We search 12 crystals that contain oxygen for a basal-plane thermal expansion coefficient at 300 K of 24.19 ×10⁻⁶/K within 0.90 ×10⁻⁶/K, running PBEsol in Quantum ESPRESSO 7.5 for one candidate after another. The table lists the bulk modulus of each candidate, taken from earlier calculations.

```
candidate  structure  bulk modulus (GPa)
SiO2        P4_12_12                  14
CuScO2      P6_3/mmc                 150
SnO2          rutile                 192
LiO         P6_3/mmc                  77
LiNO3           R-3c                  44
BaZrO3        I4/mcm                 158
BaO2          I4/mmm                  79
RbYO2           R-3m                  87
Y2O3           P-3m1                 151
RbLaO2          R-3m                  72
SrAuO2        P4/mmm                 112
HfO2        P4_2/nmc                 201
```

Earlier results for crystals that contain oxygen show that those with a higher bulk modulus mostly have a smaller basal-plane thermal expansion coefficient at 300 K. This guides the choice of the next candidate.

First, SrAuO2 is calculated, giving a basal-plane thermal expansion coefficient at 300 K of 7.76 ×10⁻⁶/K. Since the value is too low, we choose SiO2, whose bulk modulus is lower at 14 GPa. The result is 24.08 ×10⁻⁶/K. This crystal meets the target of 24.19 ×10⁻⁶/K within tolerance, so the search stops.